The band gap is to be 0.48 eV, within 0.07 eV, for one of 10 crystals of space group I-42d. Candidates are calculated singly with rev-vdW-DF2, using CP2K 2026.2.

For reference, earlier calculations provide the volume per atom of every candidate:

\begin{tabular}{lr}
\hline
candidate & volume per atom (Å³) \\
\hline
CuBS2 & 14.19 \\
CdGeP2 & 23.24 \\
GaCuS2 & 19.11 \\
LiGaSe2 & 23.79 \\
GeSnP2 & 23.54 \\
GaAuTe2 & 31.24 \\
GaAuS2 & 21.60 \\
InBN2 & 9.84 \\
ZnSnSb2 & 33.13 \\
LiGaS2 & 20.24 \\
\hline
\end{tabular}

Among crystals of space group I-42d, a larger volume per atom has mostly gone with a smaller band gap in earlier results, and we use this to choose.

1. We begin with ZnSnSb2, which gives 0.00 eV.
2. Too low, so GaAuTe2 is tried next, with its smaller volume per atom of 31.24 Å³. Result: 0.00 eV.
3. Below target, so the next candidate has a smaller volume per atom. This is GeSnP2, at 23.54 Å³, giving 0.00 eV.
4. The result is too low, so a crystal with a smaller volume per atom comes next: LiGaS2, with a volume per atom of 20.24 Å³. It gives 2.75 eV.
5. From the last two results, a straight line places the target at about 22.96 Å³ in volume per atom. We take CdGeP2 (23.24 Å³) and obtain 0.53 eV.

The result agrees with the target of 0.48 eV within the tolerance, so this is the crystal sought.